Target: lattice parameter a of MoTe2 (single layer) equal to 3.4774 Å (tolerance 0.0100 Å). Varied: share of Te replaced by Se. Method: PBEsol, GPAW. The permitted settings are 0, 16.7, 66.7, 83.3 and 100 %. No other values can be requested.

The first run, at 100 %, gives 3.2667 Å. Result of the first run, at an extreme setting: too low. Settings on one side are therefore excluded, and 66.7 % is run next. It gives 3.3324 Å. Continuing in the same direction, the run at 16.7 % gives 3.4455 Å. A straight line through the last two runs reaches the target at about 3 %. The nearest available setting is 0 %, which gives 3.4827 Å. With 3.4827 Å at 0 %, the target of 3.4774 Å is met after four runs.